Screening crystals of space group R3m that contain nitrogen for a target elastic constant C44

This search looks among 13 crystals of space group R3m that contain nitrogen for an elastic constant C44 of 173 GPa within 6 GPa. Candidates are taken one by one, and each is calculated with PET-MAD-S 1.6 in UPET.

The table below gives the formation energy for each candidate, taken from earlier calculations.

```json
[
  {"candidate": "ZrSi3GeSnN8", "formation energy (eV/atom)": -0.672},
  {"candidate": "B4P3N", "formation energy (eV/atom)": -0.345},
  {"candidate": "ZrSi4GeN8", "formation energy (eV/atom)": -0.855},
  {"candidate": "In7P3N4", "formation energy (eV/atom)": -0.064},
  {"candidate": "Ga4P3N", "formation energy (eV/atom)": -0.372},
  {"candidate": "HfNb2V2N5", "formation energy (eV/atom)": -1.312},
  {"candidate": "Al4P3N", "formation energy (eV/atom)": -0.698},
  {"candidate": "ZrTi2Ta2N5", "formation energy (eV/atom)": -1.581},
  {"candidate": "Hf2Mo2C3N", "formation energy (eV/atom)": -0.721},
  {"candidate": "Hf2Nb2C3N", "formation energy (eV/atom)": -1.106},
  {"candidate": "GaBAsN", "formation energy (eV/atom)": -0.346},
  {"candidate": "ZrHfSiN", "formation energy (eV/atom)": -1.180},
  {"candidate": "NaAsBrN", "formation energy (eV/atom)": -0.222}
]
```

Among crystals of space group R3m that contain nitrogen, a higher formation energy has mostly gone with a lower elastic constant C44 in earlier results. This guides which candidate to try next.

Starting with ZrSi3GeSnN8, we obtain 131 GPa.

The result is too low. Going to a lower formation energy leads us to Hf2Nb2C3N (formation energy -1.106 eV/atom), with a result of 184 GPa.

We next take ZrSi4GeN8, whose formation energy of -0.855 eV/atom is closest to the linear estimate of -1.016 eV/atom from the last two results. It gives 172 GPa.

This crystal therefore meets the target of 173 GPa, and the search is complete.